The task is to find the strain along [0001] under uniaxial stress that gives Mg6ZnO7 (R-3m) an effective hole mass of 2.280 mₑ. The result may differ from the target by 0.040 mₑ. Each run uses PBE in VASP. We can run calculations at the following settings only: -1.6, -0.8, 0, +0.8 and +1.6 %.

We begin with a run at +0.8 %. This gives 1.619 mₑ.

This is too low. With one run, the right direction is unknown. The second run uses -0.8 %. Its result is 1.937 mₑ.

A straight line through the two latest runs suggests about -2.53 %. The run is made at -1.6 %, the closest available setting. It gives 2.286 mₑ.

That meets the target of 2.280 mₑ. No further runs are needed.